I went looking among 11 crystals of space group C2/m for one with a band gap of 0.8 eV (tolerance 0.2 eV), running VASP with HSEsol on one candidate after another. The structures themselves come from an earlier relaxation with PBEsol. These are the candidates, each with its known mean atomic mass:

```
candidate  mean atomic mass (u)
Sc6InBiN8                    44
Pb4TeSe3                    149
ZrTiSn2S8                    53
Ba2CaB2O6                    39
ScInN2                       47
Ti3SiO8                      25
LiCuO2                       26
Sc2Si2O7                     23
LiFeS2O8                     21
Mg3ZnO4                      25
TiNb2VSe8                    76
```

From what we already know about crystals of space group C2/m, a smaller band gap usually comes with a higher mean atomic mass. That guided the next pick.

The first crystal I calculated was TiNb2VSe8, which gave 0.0 eV.

Too low. Next I took ZrTiSn2S8, whose mean atomic mass is lower (53 u), and got 0.8 eV.

That makes this the crystal I was after, matching 0.8 eV closely enough.